Target: a mean nearest-neighbour distance of 2.5153 Å for TiPtGe (half-Heusler), within 0.0020 Å. Setting varied: pressure. Method: LDA in GPAW 26.7.0. Values are available at 0, 3, 6 and 12 GPa. Other settings have no entries.

The first run, at 0 GPa, gives 2.5428 Å. The last value was too high. It is known that pressure usually brings the atoms closer together. The next run therefore uses 6 GPa, and the result is 2.5164 Å. This is close enough to 2.5153 Å. The search is complete.